I searched for the biaxial strain in the (111) plane at which the calculated mean nearest-neighbour distance of NaBr (rock salt) equals 3.0356 Å within 0.0020 Å. All runs used PBE in Quantum ESPRESSO. Only a fixed set of settings could be run, namely -1.5, -0.75, 0, +0.75 and +1.5 %.

At 0 %, the first calculation yielded 3.0210 Å. It is known that stretching a crystal usually moves its atoms apart. Because the current value was too low, this pointed to +0.75 % as the next setting, and the run there gave 3.0300 Å. From a straight line through the previous two runs, I estimated about +1.22 %. The nearest setting available was +1.5 %, where the value came out as 3.0392 Å. This search found no suitable setting. For the neighbouring settings +0.75 % and +1.5 %, the results lie on either side of 3.0356 Å, each outside the tolerance. I take +1.5 %, at 3.0392 Å, as the closest, and linear interpolation suggests about +1.21 %.